For WSeS (P-3m1), the aim is to find the strain along [1-100] under uniaxial stress at which the minimum direct gap comes to 1.84 eV, within 0.01 eV, using PBE+D3(BJ) calculations in GPAW 26.7.0. Only the settings -2.4, -1.2, 0, +1.2 and +2.4 % were available for the runs.

The first run, at 0 %, gives 1.72 eV. This is too low, and a single run does not show which way to go, so a second run is made at +2.4 %. It gives 1.59 eV.

According to a linear estimate from the last two runs, the target lies near -2.2 %. The closest available setting, -2.4 %, gives 1.84 eV. This is within the tolerance, so the search ends here.